Which of 9 crystals of space group R3m that contain selenium has an effective hole mass of 0.314 mₑ, within 0.009 mₑ? To find out, I calculated the effective hole mass of the candidates one at a time with PBEsol in SIESTA. As a starting point, here are the minimum direct gaps of the candidates from earlier calculations.

```
candidate   minimum direct gap (eV)
Zn4PbSe5                        1.2
NaYTeSe                         2.1
Zn3CdSe2S2                      1.4
ZnCd3Se2S2                      0.7
NbCu3Te3Se                      1.4
NaLaTeSe                        2.2
Zn5Se2S3                        1.6
GePb4Te4Se                      0.5
Zn4PbSeS4                       1.3
```

The search was guided by a trend seen in earlier results for crystals of space group R3m that contain selenium, namely that a larger minimum direct gap mostly comes with a larger effective hole mass.

I began with NaLaTeSe, whose effective hole mass came out as 0.622 mₑ.

This value is too high. A smaller minimum direct gap was called for, so I chose ZnCd3Se2S2, at 0.7 eV, which gave 0.248 mₑ.

From a linear estimate through the last two results, a minimum direct gap of about 1.0 eV would be needed. The nearest candidate left was Zn4PbSe5, at 1.2 eV, giving 0.438 mₑ.

I regret that the search ended without finding a crystal that meets the requirement. By the rule that guided it and by the results obtained, the minimum direct gap of the wanted crystal should fall between 0.7 eV and 1.2 eV. No untried candidate lies in that interval. Of all the crystals computed, ZnCd3Se2S2 came closest, with 0.248 mₑ.